The question here is which strain along [0001] under uniaxial stress brings the volume per atom of GaCuO2 (R-3m) to 10.97 Å³, within 0.01 Å³. I ran PBEsol in VASP to find it. The available runs cover -0.8, 0, +0.8 and +1.6 % and nothing in between.

Starting at 0 %, I obtain 10.94 Å³. At this point the value was too low, and it is known that stretching a crystal usually gives it more volume. Following that, I tried +0.8 %, which gave 10.97 Å³. This lies close enough to the target of 10.97 Å³, and I stopped after two runs.